# Dependence of the density of Li3SeS2 (P4/mmm) on the pressure

The aim is to find the pressure at which the density of Li3SeS2 (P4/mmm) reaches 3.300 g/cm³, within 0.040 g/cm³. Calculations with PET-OMat-S in UPET 0.3.1 are used to answer this. Calculations are available only at the settings 0, 5, 10, 15 and 20 GPa.

At 0 GPa, the first calculation yields 2.817 g/cm³.

The value so far is too low. Since pressure raises the density, the next run used 10 GPa, which gave 3.326 g/cm³. That result is within the tolerance, and the search is complete after two runs.